Locating a crystal with a specified maximum zone-centre phonon frequency without LO shift among crystals of space group Fd-3m

This search aimed to find, among 8 crystals of space group Fd-3m, one whose maximum zone-centre phonon frequency without LO shift came within 20 cm⁻¹ of 136 cm⁻¹. Each candidate was calculated in turn with PET-MAD-S 1.6 using UPET.

The bulk modulus of each candidate was already known from earlier calculations and is listed below.

```json
[
  {"candidate": "CsW2S6", "bulk modulus (GPa)": 76},
  {"candidate": "Ga3Te4", "bulk modulus (GPa)": 46},
  {"candidate": "Zn3O4", "bulk modulus (GPa)": 153},
  {"candidate": "Al3S4", "bulk modulus (GPa)": 83},
  {"candidate": "CsW2N6", "bulk modulus (GPa)": 96},
  {"candidate": "Al3Te4", "bulk modulus (GPa)": 53},
  {"candidate": "V2Pb2O7", "bulk modulus (GPa)": 147},
  {"candidate": "In3Te4", "bulk modulus (GPa)": 40}
]
```

The choice was guided by earlier results for crystals of space group Fd-3m, in which a higher bulk modulus mostly went with a higher maximum zone-centre phonon frequency without LO shift.

The first candidate was Al3Te4, whose maximum zone-centre phonon frequency without LO shift came out as 310 cm⁻¹. Since the result was too high, the next candidate was chosen with a lower bulk modulus. This was In3Te4 (40 GPa), which gave 149 cm⁻¹. The search therefore ended with this crystal, which came within the tolerance of the target.